# Adjusting thickness of a film with (010) faces to reach a target ionisation energy in AlGaIn2As4 (Cm)

The task is to find the thickness of a film with (010) faces that brings the ionisation energy of AlGaIn2As4 (Cm) to 5.252 eV within 0.010 eV. To this end, calculations were performed with PBE in VASP 6.6.1. Calculations can be carried out only at the following settings: 4.2, 6.3, 8.4 and 10.5 Å.

The initial run was made at 10.5 Å and produced 4.993 eV. The starting setting was the most extreme one available. Its value fell short of the target. Settings on the far side do not exist, so the search moved the other way. With 6.3 Å, the value is 5.051 eV. The last step went in the right direction but not far enough, so the next run was made further on, at 4.2 Å. It gave 5.251 eV. The search is therefore complete, having required three runs in total.